Goal: find the pressure at which Ni3Sn4 (C2/m) has a density of 9.164 g/cm³ (±0.060 g/cm³). All runs used PBEsol in VASP. Runs are only available at 0, 5, 10, 15 and 20 GPa.

The first run, at 0 GPa, gives 8.838 g/cm³. So far the result is too low. Because pressure raises the density, the setting moves to 5 GPa, which gives 9.196 g/cm³. This is within the tolerance, and the search is done.